**Locating a target electron affinity for PbSe (single layer) by scanning the biaxial strain in its plane**

This work finds, by LDA calculations with CP2K, the biaxial strain in its plane for which the electron affinity of PbSe (single layer) equals 3.40 eV to within 0.01 eV. We considered exclusively the values -2, -1, 0, +1 and +2 %.

Starting from 0 %, the result is 3.54 eV.

The value exceeds the target. Since a single run gives no direction, we try +1 % next, obtaining 3.60 eV.

From a straight line through the two latest results, the target lies near −2.3 %. We use −2 %, the closest setting, and obtain 3.40 eV.

This value is within the tolerance, and the search stops here after three runs.